**W2Mo (CdI2 type): biaxial strain in the (0001) plane required for a target density**

At what biaxial strain in the (0001) plane does the density of W2Mo (CdI2 type) come to 16.44 g/cm³, within 0.04 g/cm³? This is settled by calculations with PBEsol in VASP 6.6.1. No settings other than -1.5, 0, +1.5 and +3 % were accessible to the calculations.

The search starts at +3 %, which gives 15.86 g/cm³. The value so far is too low. Since stretching a crystal usually lowers its density, the next setting is 0 %, which gives 16.44 g/cm³. The result meets the target of 16.44 g/cm³ within the tolerance, so the search stops here.